We sought the pressure at which the volume per atom of GeSiC2 (P-6m2) reaches 13.7 Å³, within 0.1 Å³, using PBE+D3(BJ) calculations in GPAW. Within this study, runs can be made at 0, 2, 4 and 8 GPa and at no other setting.

Starting from 8 GPa, we obtain 12.9 Å³. At this stage the result was too low. It is known that pressure lowers the volume per atom, so 2 GPa was chosen next, giving 14.2 Å³. A straight line through the last two runs reaches the target at about 4.3 GPa. The nearest available setting, 4 GPa, gives 13.7 Å³. Since this result is within the tolerance, no further runs were needed. In total, the search took three runs.